## Crystals of space group P6_3mc: selection by volume per atom

Calculations with PBE in the unnamed code, made for one candidate at a time, are used to identify which of 13 crystals of space group P6_3mc has a volume per atom of 27.1 Å³, within 0.7 Å³. Known values of the mean atomic mass for all candidates appear in the table below.

| candidate | mean atomic mass (u) |
|---|---|
| Hf2AlN3 | 71.0 |
| Al2GaSb3 | 81.5 |
| BN | 12.4 |
| NaFeN | 30.9 |
| Si7N | 26.3 |
| BeMo | 52.5 |
| ZnS | 48.7 |
| Ga3Sb2As | 87.9 |
| Ge7Sn | 78.4 |
| CdHg2S3 | 101.6 |
| LiW | 95.4 |
| In3Sb2As | 110.5 |
| TiClF | 34.1 |

Previous results show a trend within crystals of space group P6_3mc: a higher mean atomic mass mostly goes with a larger volume per atom. The search uses this to choose.

The first candidate is TiClF, with a calculated volume per atom of 18.3 Å³. Since the result falls short of the target, the next candidate is Hf2AlN3, with a higher mean atomic mass of 71.0 u. Its result is 13.6 Å³. With Hf2AlN3, the value moves away from the target despite the rule of thumb, so the mean atomic mass cannot be all that counts. The search proceeds. Because the last result is too low, In3Sb2As is chosen next for its higher mean atomic mass, 110.5 u. It yields 34.2 Å³. According to a linear estimate from the last two results, the target corresponds to a mean atomic mass of about 96.9 u. The nearest remaining candidate is LiW, at 95.4 u, which yields 12.8 Å³. From a straight line through the two latest points, a mean atomic mass of about 105.5 u is expected to meet the target. Next comes CdHg2S3, whose mean atomic mass of 101.6 u is the closest available, with a result of 26.7 Å³. That crystal meets the target of 27.1 Å³, and the search stops here.